The target is an effective electron mass of 0.42 mₑ with a tolerance of 0.01 mₑ, among 8 crystals of space group P4/mmm that contain fluorine. Calculations use PBE+D3(BJ) in CP2K 2026.2, one candidate at a time.

The table lists the minimum direct gap of each candidate, taken from earlier calculations.

| candidate | minimum direct gap (eV) |
|---|---|
| BaSrF4 | 6.61 |
| K4SrSe2F2 | 1.23 |
| Rb2ClF | 4.67 |
| Na4SrSe2F2 | 1.45 |
| K2ClF | 5.10 |
| SrLi4Se2F2 | 1.53 |
| Rb4SrSe2F2 | 1.09 |
| Li2ClF | 6.79 |

The choice follows a trend from earlier results for crystals of space group P4/mmm that contain fluorine: where the minimum direct gap is larger, the effective electron mass is mostly larger as well. We begin with Li2ClF. Its effective electron mass comes out as 0.61 mₑ. To bring the value down, the next choice has a smaller minimum direct gap: Rb4SrSe2F2, with 1.09 eV, giving 0.39 mₑ. By a linear estimate, the target corresponds to a minimum direct gap of about 1.87 eV. The next candidate is SrLi4Se2F2, nearest at 1.53 eV, which gives 0.52 mₑ. A straight line through the last two results puts the target at a minimum direct gap of about 1.19 eV. Of the remaining candidates, K4SrSe2F2 comes nearest (1.23 eV) and gives 0.43 mₑ. This crystal is the match, and the search concludes.